### Setting the ionisation energy of SiO2 (rutile) through the thickness of a film with (100) faces

At what thickness of a film with (100) faces does the ionisation energy of SiO2 (rutile) come to 8.65 eV, within 0.01 eV? The runs below, done with PBEsol in Quantum ESPRESSO, answer this. I should say that runs are possible at 6.3, 8.4, 10.5 and 12.6 Å and at nothing in between.

I started at 12.6 Å, which gave 8.55 eV. Next comes 8.4 Å, with a result of 8.65 eV. The reason for this choice is that the first run, at an end of the available settings, gave a value that was too low, which leaves only one side open. This result is close enough to 8.65 eV, so no further runs are needed. The search took two runs in total.